We looked among 8 crystals of space group Imma that contain platinum for one whose longitudinal speed of sound came to 4.521 km/s, within 0.090 km/s, calculating one candidate after another with PET-OMat-S in UPET. For each candidate, the mean atomic mass was known beforehand:

| candidate | mean atomic mass (u) |
|---|---|
| MnFeNi5Pt | 74.9 |
| Co2PtO4 | 53.8 |
| AlPtPb | 143.1 |
| MgMnPtO4 | 48.3 |
| PtSnSe4 | 104.9 |
| AlCuPt | 95.2 |
| SrPdPt | 129.7 |
| Li2PtP2O7 | 31.9 |

Among crystals of space group Imma that contain platinum, a higher mean atomic mass had mostly gone together with a lower longitudinal speed of sound in earlier results. The search made use of this.

PtSnSe4 was calculated first. Its longitudinal speed of sound came to 3.193 km/s. That was too low, so the next candidate had a lower mean atomic mass: MgMnPtO4, with 48.3 u. It gave 5.329 km/s. A linear estimate from the last two results pointed to a mean atomic mass of roughly 69.7 u. The closest candidate left was MnFeNi5Pt (74.9 u), which gave 5.366 km/s. Contrary to the rule of thumb, MnFeNi5Pt took the value further from the target. The mean atomic mass alone did not decide the outcome, and the search continued. Since the value was above the target, AlCuPt was tried next, with a higher mean atomic mass of 95.2 u. The result was 4.583 km/s. The match was close enough to 4.521 km/s, and the search among the crystals ended with this one.